The task is to pick, from 11 films with (110) faces, a crystal whose electron affinity is 2.5 eV, give or take 0.1 eV. Each candidate is calculated in turn with PBE0@PBE, using GPAW 26.7.0. Before these calculations, the crystal structures had been relaxed with LDA. For each candidate, the band gap is already known from earlier calculations. The table that follows lists them.

| candidate | crystal structure | film | band gap (eV) |
|---|---|---|---|
| CsTl2Cl3(110) | – | 8 Å, Tl at the surface | 4.10 |
| IrSbS(110) | Pmn2_1 | 12.1 Å | 1.38 |
| GaSb(110) | zinc blende | 4.3 Å | 2.19 |
| SiC(110) | zinc blende | 9.2 Å, H-capped | 3.62 |
| SiO2(110) | – | 12 Å, O at the surface | 6.59 |
| InSb(110) | – | 11 Å, Sb at the surface | 1.74 |
| GaN(110) | zinc blende | 11.0 Å | 3.61 |
| CsCl(110) | – | 8 Å, Cs at the surface | 6.32 |
| In5Bi2Sb3(110) | – | 11 Å, Bi at the surface | 1.66 |
| BaS(110) | rock salt | 8.9 Å | 3.83 |
| ZnGeAs2(110) | I-42d | 7.9 Å | 1.59 |

Let us use what is already known about films with (110) faces. For these crystals, earlier results show that a larger band gap mostly comes with a smaller electron affinity, and this helps us decide which candidate to try.

1. To begin, we calculate BaS(110) and obtain an electron affinity of 1.1 eV.
2. Too low. So the next pick has a smaller band gap. In5Bi2Sb3(110), with 1.66 eV, gives 3.1 eV.
3. Joining the last two results with a straight line points to a band gap near 2.31 eV. We choose GaSb(110), whose band gap of 2.19 eV is closest, and get 3.3 eV.
4. The result for GaSb(110) moved away from the target, against the rule of thumb. So the band gap is not all that matters here. We continue the search. To bring the value down, a crystal with a larger band gap is needed. GaN(110), with a band gap of 3.61 eV, gives 3.3 eV.
5. The result is above the target. Moving to a larger band gap leads to SiC(110), whose band gap is 3.62 eV. The calculation gives 2.5 eV.

That is within the tolerance, which means we have found the crystal we wanted.